This search uses PBE in the unnamed code to find the share of Lu replaced by Sc at which Lu8Te (P-62m) reaches a lattice parameter c of 3.536 Å within 0.006 Å. Only a fixed set of settings is available for the runs, namely 0, 37.5, 62.5, 87.5 and 100 %.

To start, we try 100 %, which gives 3.524 Å. With the starting setting at one extreme and its result too low, the remaining options all lay in one direction. Following that direction, 87.5 % was run next and gave 3.538 Å. This meets the target within the tolerance, and the search stops here. All together, two runs were made. Interpolated between the runs we have, a value of exactly 3.536 Å lies at about 89.3 %.